To find the biaxial strain in the (001) plane that brings the density of ZrHf2TiO8 (C222) to 6.385 g/cm³, within a tolerance of 0.010 g/cm³, a sequence of PBEsol calculations was run with Quantum ESPRESSO 7.5. Calculations are available only at 0, +1.2, +2.4 and +3.6 %, so the answer has to be drawn from these settings.

A calculation at 0 % provides the starting value of 6.476 g/cm³. The result so far was too high, and since stretching a crystal usually lowers its density, the next run used +1.2 %, which gave 6.418 g/cm³. A linear estimate based on the two latest runs gives roughly +1.9 %, and the calculation at the closest available setting, +2.4 %, returns 6.362 g/cm³. Although the neighbouring settings +1.2 % and +2.4 % bracket the target of 6.385 g/cm³, neither result lies within the tolerance, so no setting meets the requirement. Of the two, +2.4 % comes closest with 6.362 g/cm³, and linear interpolation places the target at about +1.9 %.